# Finding the biaxial strain in the (0001) plane at which MgI2 (R-3m) reaches a target mean nearest-neighbour distance

The task is to tune the biaxial strain in the (0001) plane for MgI2 (R-3m) until its mean nearest-neighbour distance is 2.947 Å, give or take 0.003 Å. Each run is a PET-OMat-S+D3(BJ) calculation in UPET. Only -1.5, 0, +1.5 and +3 % can be used as settings.

At 0 %, the first run gives 2.911 Å.

The value so far is too low. Since stretching a crystal usually moves its atoms apart, the next setting is +1.5 %. It gives 2.929 Å.

The linear estimate from the last two runs is about +3.0 %. We take +3 %, the closest available setting. The result is 2.946 Å.

So +3 % is the answer. It gives 2.946 Å, which meets the target of 2.947 Å.